## Screening crystals that contain indium for a target Young's modulus

In this section, 11 crystals that contain indium were searched for one with a Young's modulus of 90.12 GPa to within 3.00 GPa. The runs were made one after another with PET-OMAD-S in UPET. Values of the formation energy, known for each candidate from earlier work, are given in the table below.

```
candidate     structure  formation energy (eV/atom)
AlIn2P3           I-4m2                       -0.31
Al2In3As4N          R3m                       -0.13
GaInSe2          P4/mmm                       -0.39
VInCd2As4           I-4                        0.01
AlInAg2Te4          I-4                       -0.25
YScIn4N6             Cm                       -0.57
AlGaIn5BP8           Pm                       -0.17
LaSc4InN6          C2/m                       -1.45
Ga3In3Sb5As          Cm                       -0.11
In7SbAs5P           R3m                       -0.17
Ga3In2Sb2As3       Imm2                       -0.17
```

In choosing among the candidates, use was made of earlier results for crystals that contain indium: those with a higher formation energy had mostly shown a lower Young's modulus.

The search began with LaSc4InN6, which gave 220.06 GPa.

As the value was above the target, AlIn2P3 was calculated next, having a higher formation energy, -0.31 eV/atom. It gave 87.36 GPa.

This result met the target of 90.12 GPa within the tolerance, so the crystal sought had been identified after two runs.